### Locating the biaxial strain in the (0001) plane at which LiAlO2 (R-3m) reaches a target volume per atom

LiAlO2 (R-3m): the biaxial strain in the (0001) plane is sought at which the volume per atom equals 8.363 Å³ within 0.040 Å³. Runs use PBE in the unnamed plane-wave code. The available settings are limited to -2.4, -1.2, 0, +1.2 and +2.4 %.

Run 1 at 0 % yields 8.268 Å³. Stretching a crystal usually gives it more volume. With the value too low, the next run uses +2.4 % and gives 8.625 Å³.

From a straight line through the two latest results, the target is expected near +0.6 %. At +1.2 %, the nearest setting available, the result is 8.446 Å³. No setting meets the tolerance. The target 8.363 Å³ lies between the results of the neighbouring settings 0 % and +1.2 %, but neither is close enough. The closest is +1.2 %, at 8.446 Å³. Linear interpolation between the two reaches the target at about +0.6 %.